### A search of crystals of space group F-43m by Fermi velocity

Among 12 crystals of space group F-43m, I searched for one with a Fermi velocity of 9.42 ×10⁵ m/s, within 0.30 ×10⁵ m/s. The calculations used PBE in GPAW, one candidate per run. Earlier calculations give the mean nearest-neighbour distance of each candidate. Here they are:

```
candidate,mean nearest-neighbour distance (Å)
MnNiRhSi,2.543
MnNiRhSn,2.684
MnNiRhGe,2.585
MnNiRhPb,2.733
Li2AlAg,2.736
ScZnAlPd,2.768
MnGaNiSn,2.761
Li2GaPd,2.647
TiCoNiMo,2.568
LiMgCdPd,2.817
AlCoCuRh,2.542
Fe2NiSi,2.450
```

The choice was guided by earlier results for crystals of space group F-43m. In those, a larger mean nearest-neighbour distance mostly came with a higher Fermi velocity.

The first candidate is MnNiRhGe. Its Fermi velocity comes out as 3.49 ×10⁵ m/s.

That is too low. So the next candidate has a larger mean nearest-neighbour distance: ScZnAlPd, at 2.768 Å. It gives 5.34 ×10⁵ m/s.

The value is too low. Next came LiMgCdPd, with a larger mean nearest-neighbour distance of 2.817 Å. That gives 9.29 ×10⁵ m/s.

This is the one. The search among the crystals stops here.